Search for a wanted volume per atom among crystals of three elements

We look for a crystal with a volume per atom of 24.40 Å³, within 0.70 Å³, among 13 crystals of three elements. Candidates are calculated one at a time with WC, using GPAW 26.7.0.

Each candidate's mean atomic mass is already available and is shown in the table below.

```
candidate                   mean atomic mass (u)
MgGeP2 (I-42d)                                40
Cd2BiCl (R3m)                                117
CsCdCl3 (cubic perovskite)                    70
Pb4SeS3 (Pm-3m)                              125
ZrSiO4 (Cmmm)                                 31
KNbO3 (Amm2)                                  36
CdHg3S4 (P3m1)                               105
TaW2Mo (Pmmm)                                161
SnSiO4 (I-4)                                  35
Cd2SnS3 (P-3m1)                               73
ZrCo6Si6 (P6/mmm)                             47
BaMg2P2 (P-3m1)                               50
HfSiO4 (P-6m2)                                45
```

Earlier results for crystals of three elements show that those with a higher mean atomic mass mostly have a larger volume per atom. This guides the choice of candidates.

1. The first candidate is HfSiO4, and its volume per atom comes out at 23.31 Å³.
2. That is too low. A candidate with a higher mean atomic mass is needed, so BaMg2P2 (50 u) comes next and gives 24.64 Å³.

With this result, the search for a crystal near 24.40 Å³ is complete.